Among 13 crystals of three elements, which reaches a minimum direct gap of 2.451 eV to within 0.100 eV? PySCF calculations with B3LYP, one candidate at a time, will tell. Structures were relaxed beforehand with PBEsol.

The mean atomic mass of each candidate, known beforehand, is listed below.

| candidate | mean atomic mass (u) |
|---|---|
| PbTiO3 (P4mm) | 60.61 |
| HgCdTe2 (P-4m2) | 142.05 |
| HgCdTe2 (P3m1) | 142.05 |
| CaZn2As2 (P-3m1) | 64.14 |
| AlIn3P4 (I-42m) | 61.92 |
| CdHgS2 (P-4m2) | 94.28 |
| AlCuTe2 (P3m1) | 86.43 |
| TiSiC2 (P-4m2) | 24.99 |
| GaAlP2 (P-4m2) | 39.66 |
| BaHfS3 (cubic perovskite) | 82.40 |
| K3SbS4 (I-43m) | 45.91 |
| Al3InP4 (P-43m) | 39.96 |
| Cd2HgS3 (P3m1) | 86.93 |

In earlier results for crystals of three elements, mean atomic masses and minimum direct gaps mostly move in opposite directions: a higher mean atomic mass, a smaller minimum direct gap. The selection follows this trend.

The first candidate is HgCdTe2 (P-4m2), with a minimum direct gap of 0.873 eV.

The result is below the target. We move to a lower mean atomic mass and take CdHgS2 (94.28 u), which gives 1.431 eV.

Too low, so next comes a crystal with a lower mean atomic mass: PbTiO3, at 60.61 u. It gives 3.806 eV.

A straight line through the last two results gives a target mean atomic mass of about 79.82 u. BaHfS3, at 82.40 u, is the closest one left and yields 2.403 eV.

This crystal is the one sought, and the search ends here.